Searching manganese vacancies for a given defect formation energy

The candidates are 8 manganese vacancies. The goal is a defect formation energy of 8.9 eV, within 0.3 eV. Each candidate is calculated separately with PBE in Quantum ESPRESSO 7.5. For each candidate, the maximum shift of a host atom is already known from earlier calculations. The table shows these values.

| candidate | crystal structure | defect | max. shift of a host atom (Å) |
|---|---|---|---|
| Mn2In2O7 | Fd-3m | Mn vacancy, cell of 43 atoms | 0.57 |
| Sr2MnO4 | I4/mmm | Mn vacancy, cell of 27 atoms | 0.30 |
| MnAuSn | half-Heusler | Mn vacancy, cell of 23 atoms | 0.03 |
| MnPd | P4/mmm | Mn vacancy, cell of 31 atoms | 0.02 |
| MnNi3 | Cu3Au type | Mn vacancy, cell of 31 atoms | 0.04 |
| Mg2Mn2N | P4/mmm | Mn vacancy (10-fold site), cell of 29 atoms | 0.08 |
| Ti2MnNiO6 | R3 | Mn vacancy, cell of 39 atoms | 0.23 |
| MnPt | P4/mmm | Mn vacancy, cell of 31 atoms | 0.05 |

Earlier results cover manganese vacancies. They show that a larger maximum shift of a host atom mostly comes with a higher defect formation energy. The workflow uses this to pick candidates.

Candidate one is the Mn vacancy in MnPt. It yields 1.0 eV.

The target is higher than this result. The next choice is the Mn vacancy in Ti2MnNiO6, whose maximum shift of a host atom is larger, at 0.23 Å. It gives 2.2 eV.

This result is too low. The next candidate therefore has a larger maximum shift of a host atom. It is the Mn vacancy in Mn2In2O7, with a maximum shift of a host atom of 0.57 Å. Its result is 9.7 eV.

Since the value is too high, the next crystal needs a smaller maximum shift of a host atom. The Mn vacancy in Sr2MnO4 has a maximum shift of a host atom of 0.30 Å. Its calculated value is 8.3 eV.

No crystal meeting the target of 8.9 eV was found. The search rule and the computed results narrow the maximum shift of a host atom to the range from 0.30 Å to 0.57 Å. None of the candidates not yet computed lies within that range. The closest computed value was 8.3 eV, for the Mn vacancy in Sr2MnO4.